## Locating a given volume per atom among crystals of space group Cmcm

The question addressed was which of 11 crystals of space group Cmcm would have a volume per atom of 22.31 Å³ with a tolerance of 1.00 Å³. Calculations with PBEsol in VASP were performed on one candidate at a time.

The table below gives the known mean atomic mass of each candidate.

| candidate | mean atomic mass (u) |
|---|---|
| BaSO4 | 38.9 |
| Na2SnO3 | 35.4 |
| KH2ClO | 18.5 |
| YGe | 80.8 |
| ZrNi | 75.0 |
| CaCoSeO | 48.5 |
| K2AgP | 54.3 |
| TaSbSe5 | 99.7 |
| YSc3InN5 | 40.9 |
| TlPbI3 | 158.5 |
| BaBiIO2 | 101.0 |

The choice of candidates was guided by earlier results for crystals of space group Cmcm, in which the volume per atom was mostly larger where the mean atomic mass was higher.

The first candidate was YSc3InN5, whose volume per atom came out as 12.17 Å³. As the value fell short of the target, the next candidate was YGe, whose mean atomic mass was higher at 80.8 u. The result was 22.00 Å³. This result identified the crystal that had been sought, after two runs.